At which biaxial strain in the (111) plane does the mean nearest-neighbour distance of ScS (rock salt) come to 2.623 Å, within 0.001 Å? The search answers this with r2SCAN calculations in the unnamed plane-wave code. Calculations are available only at 0, +1, +2 and +3 %.

A first calculation at +3 % yields 2.633 Å. A result that is too high calls for a change of setting. The change is chosen because stretching a crystal usually moves its atoms apart. +2 % is taken next. It yields 2.623 Å. This is within the tolerance. The search ends here.